Target density in crystals of space group P-6m2: candidate search

Search among 10 crystals of space group P-6m2 for a density of 10.14 g/cm³, within 0.30 g/cm³. Method: PBEsol in GPAW 26.7.0, one candidate per run. Candidates, with mean atomic mass as already known:

```
candidate    mean atomic mass (u)
BaScSiH                     52.84
HfNi6Si3Ge3                 64.06
Zr3MoN4                     53.21
Na2GaBC2                    25.09
TaNbP2                      83.95
Ta6VSiC4                   101.06
TaVCo6                      73.19
K2ZnHgAs2                   82.33
Ni2BiAs                    100.32
ScTaInC                     88.18
```

Among crystals of space group P-6m2, a higher mean atomic mass mostly goes with a higher density, according to earlier results. The search uses this.

1. BaScSiH is calculated first: 4.03 g/cm³.
2. Below target. Ni2BiAs, whose mean atomic mass is higher at 100.32 u, gives 10.17 g/cm³.

This crystal matches the target of 10.14 g/cm³. The search ends after two runs.